# Matching a wanted mean nearest-neighbour distance with one of the crystals of space group Pmm2

Suppose we need a mean nearest-neighbour distance of 2.777 Å, within 0.010 Å, and have 12 crystals of space group Pmm2 to choose from. Using PBE in VASP, we calculate the mean nearest-neighbour distance of one candidate after another.

The mean atomic mass of every candidate is already known:

<table>
<tr><th>candidate</th><th>mean atomic mass (u)</th></tr>
<tr><td>In4CuAg3</td><td>105.80</td></tr>
<tr><td>In3Au4Sn</td><td>156.38</td></tr>
<tr><td>HfTiW2Si4</td><td>88.30</td></tr>
<tr><td>Al2Cu3Ag3</td><td>71.03</td></tr>
<tr><td>MnCoNi6</td><td>58.25</td></tr>
<tr><td>TaNbSi2</td><td>82.51</td></tr>
<tr><td>MnCoCuPd</td><td>70.96</td></tr>
<tr><td>In4As3P</td><td>89.38</td></tr>
<tr><td>Zn3Sn2PbAs3P3</td><td>79.87</td></tr>
<tr><td>Ga2In2As3P</td><td>78.10</td></tr>
<tr><td>Cd4Te3Se</td><td>113.93</td></tr>
<tr><td>Sc2Ga2SbAsP2</td><td>61.00</td></tr>
</table>

Earlier results show a rule for crystals of space group Pmm2: if the mean atomic mass is higher, the mean nearest-neighbour distance is mostly larger too. The choice follows this rule.

1. First comes In3Au4Sn: 2.835 Å.
2. To come down, we choose Cd4Te3Se, whose mean atomic mass is lower, at 113.93 u. Its result is 2.780 Å.

This crystal meets the target within the tolerance, and the search ends after two runs.